The aim is to find, among 11 crystals that contain oxygen, one whose band gap comes to 2.06 eV, within 0.20 eV. I ran LDA in SIESTA 5.4.2 for one candidate at a time.

For reference, this table shows the formation energy of each candidate from earlier calculations.

| candidate | formation energy (eV/atom) |
|---|---|
| ScNbO4 (Cmmm) | -3.569 |
| BaNaZr2O6 (P4/mmm) | -3.341 |
| ZrHfSi2O8 (I-4) | -3.599 |
| Ba4Cr2WMoO12 (I4/mmm) | -3.034 |
| BaTiSnPbO6 (F-43m) | -2.764 |
| TaAlO4 (C2/m) | -3.353 |
| MgSi2O4 (Imma) | -2.616 |
| CaMoO4 (I4_1/a) | -3.036 |
| Al2CO (I-42d) | -1.411 |
| Hf2WMoO10 (Cm) | -2.959 |
| NiO2 (I4_1/amd) | -0.880 |

In my earlier results for crystals that contain oxygen, those with a higher formation energy mostly have a smaller band gap. I used this to guide the choice, but only within crystals that contain oxygen.

First I calculated BaNaZr2O6 and got 0.00 eV. Too low. I picked ZrHfSi2O8 next, with a lower formation energy of -3.599 eV/atom, and obtained 4.33 eV. Following a straight line through the last two results leads to a formation energy of about -3.464 eV/atom. I ran ScNbO4, the nearest remaining candidate at -3.569 eV/atom, and obtained 2.01 eV. Since this result is within the tolerance, I stopped here. This is the crystal the search was for.